The task is to find the biaxial strain in the (001) plane at which ZrSO (P4/nmm) has a band gap of 0.900 eV, within 0.020 eV. I use PBE calculations in Elk for it. I can run the calculations at -1, 0, +1 and +2 % and at no other settings.

The first result, at 0 %, is 0.787 eV. The value is too low. With only one run I cannot tell the direction, so I try +2 % next and get 0.939 eV. The target lies between the results at 0 % and +2 %, so I try +1 %, which lies between them. It gives 0.863 eV. Although 0.900 eV falls between the results for the neighbouring settings +1 % and +2 %, neither of them comes within the tolerance, so the search ends without a match. Of the two, +1 % comes closest with 0.863 eV, and interpolating linearly between them puts the target near +1.5 %.